The aim was to find the strain along [110] under uniaxial stress at which the volume per atom of Sr2ZrO4 (I4/mmm) reached 15.857 Å³, within 0.006 Å³. This was determined by calculations with rigid-ion Morse in LAMMPS. Calculations could be carried out only at -0.5, 0, +0.5 and +1 %.

Starting at 0 %, the calculation returned 15.838 Å³. The value so far was too low. Since stretching a crystal usually gives it more volume, the next run used +0.5 %, which gave 15.867 Å³. The search ended without a matching setting. Between 0 % and +0.5 %, which were adjacent, the results bracketed 15.857 Å³ without either lying within the tolerance. The nearest value, 15.867 Å³, belonged to +0.5 %. A straight line through both results crossed 15.857 Å³ near +0.33 %.